For Sc2Al2InN5 (R-3m), the band gap is to reach 0.76 eV, within 0.01 eV. The biaxial strain in the (11-20) plane needed for this is found with PBE calculations in VASP. Values can be obtained at -3.6, -2.4, -1.2 and 0 %, but not in between.

The search starts at -1.2 %. This gives 0.87 eV. The result is too high, but one run cannot show which way to move. A second run at 0 % gives 0.90 eV. The result is further from the target than before. The search turns to -2.4 %, on the other side. It gives 0.82 eV. A straight line through the last two points crosses the target at about -4.2 %. The run at -3.6 %, the nearest setting, gives 0.76 eV. This is within the tolerance. The search ends here.